### A screen of crystals of four elements for a desired mean nearest-neighbour distance

The aim is to identify, among 11 crystals of four elements, one with a mean nearest-neighbour distance of 2.91 Å within 0.03 Å, and to this end the candidates are calculated one at a time with PBEsol in GPAW 26.7.0. The table below lists the candidates together with their mean atomic mass, which is already known.

| candidate | structure | mean atomic mass (u) |
|---|---|---|
| NbSi7Ge4C4 | P3m1 | 39.3 |
| ScFe2BiO6 | R3 | 46.2 |
| Ge3Sn2Te3Se2 | Cm | 99.6 |
| Ba2CdOsC6 | Fm-3m | 64.9 |
| Na3SbAs2Cl2 | Fmm2 | 51.4 |
| Na8TiSiO8 | P1 | 21.5 |
| CaY4CdSe8 | F-43m | 81.4 |
| MgZnCd2S4 | P3m1 | 55.3 |
| AlCoCuIr | F-43m | 85.4 |
| Ge2Sn2Te3S | Pmmm | 99.7 |
| SrNiTeO | Cmcm | 72.5 |

For crystals of four elements, earlier results indicate that a higher mean atomic mass mostly comes with a larger mean nearest-neighbour distance. This relation is used to direct the search. The first candidate is Na8TiSiO8, and its mean nearest-neighbour distance is calculated to be 2.00 Å. Because the value is below the target, AlCoCuIr is tried next, since its mean atomic mass of 85.4 u is higher. It returns 2.52 Å. The result lies below the target, so the next candidate should have a higher mean atomic mass. This is Ge2Sn2Te3S, whose mean atomic mass is 99.7 u, and it yields 2.92 Å. This crystal thus meets the target of 2.91 Å, which concludes the search.